# Finding the share of Se replaced by S at which In4Se3 (Pnnm) reaches a chosen mean nearest-neighbour distance

This part asks at which share of Se replaced by S the mean nearest-neighbour distance of In4Se3 (Pnnm) comes to 2.62 Å, with a tolerance of 0.01 Å. To answer this, calculations were run with LDA in the unnamed plane-wave code. It should be kept in mind that runs are possible only at 0, 8.3, 58.3, 83.3 and 100 %.

A first run is made at 100 %, and it gives 2.57 Å. Since the first result was too low and it came from the setting at the very end of the range, the search had to move in the only direction left. This led to 83.3 %, which gave 2.59 Å. From the last two runs, a straight line would reach the target near 58.2 %. Since the nearest available setting is 58.3 %, the next run uses it and gives 2.62 Å. This result is close enough to the target of 2.62 Å, and the search stops after three runs.